NbWSi2Ge2 (C2/m): adjusting biaxial strain in the (001) plane to reach a chosen volume per atom

This section searches for the biaxial strain in the (001) plane that brings the volume per atom of NbWSi2Ge2 (C2/m) to 14.777 Å³, within 0.030 Å³. All runs use PET-MAD-S 1.6 in UPET 0.3.1. Our runs are limited to the settings -1.6, -0.8, 0, +0.8 and +1.6 %.

We begin with a run at −0.8 %, which gives 14.592 Å³. The current value is too low, and stretching a crystal usually gives it more volume. The next setting is therefore +0.8 %. It returns 14.938 Å³. A straight line through the last two runs reaches the target at about +0.06 %. The nearest available setting is 0 %, which gives 14.761 Å³. The search stops here, with three runs in total, because this value matches 14.777 Å³ closely enough.

The following table summarises each run of this search in the order it takes place.

| strain (%) | volume per atom (Å³) |
|---|---|
| −0.8 | 14.592 |
| 0.8 | 14.938 |
| 0 | 14.761 |